# Setting the band gap of Ga4C3 (R-3m) through the choice of biaxial strain in the (0001) plane

Calculations with PBEsol in the unnamed plane-wave code determine at which biaxial strain in the (0001) plane the band gap of Ga4C3 (R-3m) reaches 0.149 eV within 0.008 eV. Runs exist for -0.8, 0, +0.8 and +1.6 % and for no other setting.

The calculation at +1.6 % comes first and gives 0.300 eV.
The first run used an extreme setting and gave a value above the target, so only settings on one side remain. The next is +0.8 %, which gives 0.262 eV.
The step was in the right direction but too short. Going further, to 0 %, gives 0.211 eV.
From a straight line through the last two results, the target lies at about -0.97 %. We run at -0.8 %, the nearest setting available, and obtain 0.148 eV.
This meets the target within tolerance, which ends the search.